### Selecting from crystals that contain oxygen a crystal of given maximum zone-centre phonon frequency without LO shift

There are 13 crystals that contain oxygen to choose from, and the aim is a maximum zone-centre phonon frequency without LO shift of 785.24 cm⁻¹, within 7.00 cm⁻¹. Each candidate's maximum zone-centre phonon frequency without LO shift is computed separately at the PBE level in the unnamed plane-wave code.

The table below lists the mean nearest-neighbour distance of each candidate, taken from calculations carried out previously.

```
candidate   structure  mean nearest-neighbour distance (Å)
BaSrHfTiO6      F-43m                                 2.18
TaWO4            Cmmm                                 2.01
Cd2Bi2O7         C2/m                                 2.08
Sr2GaSbO6      P4/mmm                                 2.12
ScAlO3           R-3c                                 1.93
CsBiO2           C2/c                                 2.33
ZrTi2Pb3O9     P4/mmm                                 2.15
ZrTi2Pb3O9      P-3m1                                 2.11
Li2TaSbO6          R3                                 1.98
KLaSn2O6       P4/mmm                                 2.21
Zr3GeO8          C222                                 2.00
Mg2ZrTiO6        I4/m                                 2.03
TiSiO4          F-43m                                 1.66
```

Among crystals that contain oxygen, a larger mean nearest-neighbour distance has generally gone together with a lower maximum zone-centre phonon frequency without LO shift in earlier results. The search makes use of this.

We begin with Cd2Bi2O7, which gives 680.09 cm⁻¹.

The value lies below the target, and Li2TaSbO6, whose mean nearest-neighbour distance of 1.98 Å is smaller, is tried next. The result is 814.49 cm⁻¹.

The two most recent results, taken as lying on a straight line, indicate a mean nearest-neighbour distance of approximately 2.00 Å. Zr3GeO8, with 2.00 Å, is closest to this and yields 785.47 cm⁻¹.

This is the crystal that was sought, and the search ends after three runs.